The search seeks, among 14 crystals that contain magnesium, one with an elastic constant C12 of 48 GPa to within 3 GPa, calculating each candidate in turn with SevenNet-0 in SevenNet 0.13.0.

Earlier calculations give the following mean nearest-neighbour distances for the candidates.

```json
[
  {"candidate": "Mg2SiSnP4", "structure": "I-4", "mean nearest-neighbour distance (Å)": 2.3797},
  {"candidate": "MgCu2SeS2", "structure": "P3m1", "mean nearest-neighbour distance (Å)": 2.2972},
  {"candidate": "MgHfCdGeO6", "structure": "R3", "mean nearest-neighbour distance (Å)": 1.9882},
  {"candidate": "Mg3SeO2", "structure": "P-3m1", "mean nearest-neighbour distance (Å)": 2.2988},
  {"candidate": "MgCdSe2", "structure": "P-4m2", "mean nearest-neighbour distance (Å)": 2.6244},
  {"candidate": "MgZn5Se3S3", "structure": "P3m1", "mean nearest-neighbour distance (Å)": 2.4177},
  {"candidate": "MgZn5S6", "structure": "R3", "mean nearest-neighbour distance (Å)": 2.3688},
  {"candidate": "MgZnCd2Se4", "structure": "R3m", "mean nearest-neighbour distance (Å)": 2.5806},
  {"candidate": "Mg4Zn4Se3S5", "structure": "R3m", "mean nearest-neighbour distance (Å)": 2.4229},
  {"candidate": "Mg2ZnCd2Te5", "structure": "R3m", "mean nearest-neighbour distance (Å)": 2.7881},
  {"candidate": "Mg3HgSe2S2", "structure": "P3m1", "mean nearest-neighbour distance (Å)": 2.5220},
  {"candidate": "MgZn5Cd2Te8", "structure": "P3m1", "mean nearest-neighbour distance (Å)": 2.7186},
  {"candidate": "MgGeN2", "structure": "I-42d", "mean nearest-neighbour distance (Å)": 1.9423},
  {"candidate": "MgAu", "structure": "CsCl type", "mean nearest-neighbour distance (Å)": 2.8641}
]
```

Among crystals that contain magnesium, a larger mean nearest-neighbour distance has mostly gone with a lower elastic constant C12 in earlier results. The choice of candidates follows this rule.

Calculation begins with Mg3HgSe2S2, whose elastic constant C12 is 40 GPa. Since the value is too low, MgZn5Se3S3 follows, with its smaller mean nearest-neighbour distance of 2.4177 Å. The result is 46 GPa. It is thus the crystal sought, found after two runs.